**Screening films that contain zinc for a wanted ionisation energy**

For a set of 10 films that contain zinc, the task is to find one with an ionisation energy of 4.52 eV, within 0.20 eV. Candidates are calculated one by one with HSE06@PBE in GPAW. The crystal structures had been relaxed with PBEsol before these calculations.

Earlier calculations provide the band gap of each candidate, as listed below.

<table>
<tr><th>candidate</th><th>crystal structure</th><th>film</th><th>band gap (eV)</th></tr>
<tr><td>ZnCd2Te2Se(11-20)</td><td>P3m1</td><td>6.6 Å</td><td>2.25</td></tr>
<tr><td>Zn4TeSe3(10-10)</td><td>–</td><td>14 Å, Te at the surface</td><td>1.87</td></tr>
<tr><td>Zn5Si5C5S3O2(11-20)</td><td>–</td><td>8 Å, O at the surface</td><td>1.40</td></tr>
<tr><td>ZnF2(110)</td><td>rutile</td><td>10.0 Å</td><td>5.51</td></tr>
<tr><td>Zn3Te2Se(100)</td><td>Imm2</td><td>8.4 Å</td><td>2.76</td></tr>
<tr><td>LiZnN(110)</td><td>half-Heusler</td><td>10.3 Å</td><td>1.69</td></tr>
<tr><td>Zn4TeSe2S(11-20)</td><td>P3m1</td><td>6.0 Å</td><td>3.07</td></tr>
<tr><td>LiZnPS4(100)</td><td>I-4</td><td>11.4 Å</td><td>3.78</td></tr>
<tr><td>ZnWO4(001)</td><td>P2/c</td><td>4.9 Å</td><td>5.84</td></tr>
<tr><td>Zn5Cd3Hg2O10(11-20)</td><td>–</td><td>8 Å, Hg at the surface</td><td>2.30</td></tr>
</table>

Among films that contain zinc, a larger band gap has mostly come with a higher ionisation energy in earlier results. The search used this to decide which candidate to try.

The first calculation, for LiZnPS4(100), gives 7.01 eV. Since the value is too high, the next candidate is LiZnN(110), with a smaller band gap of 1.69 eV. Its result is 4.63 eV. This crystal is therefore the one the search was looking for.